Here we look for the strain along [110] under uniaxial stress at which the uniaxial stress of ScAgSe2 (I4_1/amd) equals 0.50 GPa, within 0.10 GPa, based on PBE calculations in GPAW. Runs are available only at the following settings: -2, -1, +1 and +2 %.

The first run, at -2 %, gives -1.07 GPa. The value so far is too low. Since more stretching needs more tensile stress, the next setting to try is -1 %, and it gives -0.54 GPa. The last two runs, joined by a straight line, give an estimate of about +1.0 %. The next run therefore goes to +1 %, the nearest available setting, giving 0.55 GPa. That is within the tolerance, so the search ends here.